# Selecting a crystal by volume per atom among crystals of four elements

Question: which of the 12 crystals of four elements has a volume per atom of 17.607 Å³, within 0.600 Å³? The volume per atom is calculated with PBE in VASP 6.6.1, one candidate at a time. Known in advance, the mean atomic mass of every candidate:

| candidate | mean atomic mass (u) |
|---|---|
| MgIn4CdSe8 (F-43m) | 87.7 |
| LaInCo3Ni2 (P6_3/mmc) | 78.3 |
| Fe2CoNi3Pd2 (Pmm2) | 69.9 |
| TaNb5Co10C4 (P4/m) | 64.1 |
| ScCr8CoSi2 (I4_1/amd) | 48.0 |
| AlGa2AsP2 (Imm2) | 50.5 |
| Zn2CdSeS2 (P3m1) | 64.4 |
| ZnAlCuBi2 (Pmmm) | 114.8 |
| Na2SnI3Br3 (Fmm2) | 87.2 |
| ScGaIn2N4 (P3m1) | 50.0 |
| TiTa2NbO8 (Cmmm) | 52.6 |
| SrCo2AsP (Pmmn) | 62.3 |

Trend for crystals of four elements from earlier results: higher mean atomic mass, mostly larger volume per atom. The candidates are chosen accordingly.

First, ScGaIn2N4. Result: 14.652 Å³.

Too low, so a crystal with a higher mean atomic mass is next: TiTa2NbO8, with mean atomic mass 52.6 u. It gives 11.763 Å³.

Against the rule of thumb, TiTa2NbO8 moved the result away from the target. Mean atomic mass alone does not decide, and the search goes on. Since the last result is too low, the next candidate has a higher mean atomic mass: Zn2CdSeS2, at 64.4 u, giving 23.151 Å³.

A straight line through the last two results puts the target at a mean atomic mass of about 58.7 u. Nearest among those left: SrCo2AsP (62.3 u), which gives 17.504 Å³.

This crystal is the one sought, and the search ends.